The shear modulus is to be calculated with PET-OMat-S in UPET 0.3.1, one crystal at a time, until one of 14 crystals of three elements is found with a value of 76.93 GPa, within 4.00 GPa.

The following values of volume per atom come from earlier calculations on the candidates.

| candidate | structure | volume per atom (Å³) |
|---|---|---|
| HgCdTe2 | R3m | 36.70 |
| YTi2N | P6_3/mmc | 16.72 |
| Ga2InBi3 | I-4m2 | 35.99 |
| Ag2Ir3Ru5 | Cmmm | 14.72 |
| Fe3Co2Ni | Cmmm | 11.45 |
| Pt6SiGe3 | C2/m | 16.20 |
| TiWN | P3m1 | 12.26 |
| Ta2NbC3 | C2/c | 11.30 |
| In5BiSb4 | Cm | 37.26 |
| MnSnO4 | Cmmm | 11.19 |
| MnPtSb | P-43m | 20.67 |
| CoNiF4 | Cmmm | 11.81 |
| Sr3Mn2O8 | R-3m | 14.23 |
| HgPSe2 | R-3m | 22.16 |

Earlier results for crystals of three elements show that those with a larger volume per atom mostly have a lower shear modulus. This guides the choice of the next candidate.

Starting with HgCdTe2, the calculated shear modulus is 13.47 GPa. The value is too low. We move to a smaller volume per atom and take HgPSe2 (22.16 Å³), which gives 13.63 GPa. The result lies below the target, which points to a smaller volume per atom. The next candidate is MnSnO4, with 11.19 Å³, and it gives 75.83 GPa. This value satisfies the tolerance, and the search among the crystals stops with this one.